## Searching crystals of space group I4/mmm for a target maximum zone-centre phonon frequency without LO shift

The question is which of 12 crystals of space group I4/mmm has a maximum zone-centre phonon frequency without LO shift of 1953 cm⁻¹ within 70 cm⁻¹. To answer it, we calculate the maximum zone-centre phonon frequency without LO shift with r2SCAN in VASP, taking the candidates one by one. The mean atomic mass of each candidate is known beforehand and is listed below.

```
candidate	mean atomic mass (u)
CaC2	21.4
SrN2	38.5
Hf2Pd	154.5
Cd2SiO4	45.3
CaN2	22.7
Sc3AlN4	27.2
NiAuSn	124.8
BaN2	55.1
ScAu2	146.3
Hf2Cd	156.5
Cu2CN2	33.4
SrP2	49.9
```

Our choice is guided by earlier results for crystals of space group I4/mmm, in which a higher mean atomic mass mostly went along with a lower maximum zone-centre phonon frequency without LO shift.

For the first candidate, Hf2Pd, the maximum zone-centre phonon frequency without LO shift comes to 175 cm⁻¹.

Since the value is too low, the search turns to a lower mean atomic mass, choosing CaC2 (21.4 u). It gives 1909 cm⁻¹.

The result lies close enough to the target of 1953 cm⁻¹, and this crystal is therefore the one sought.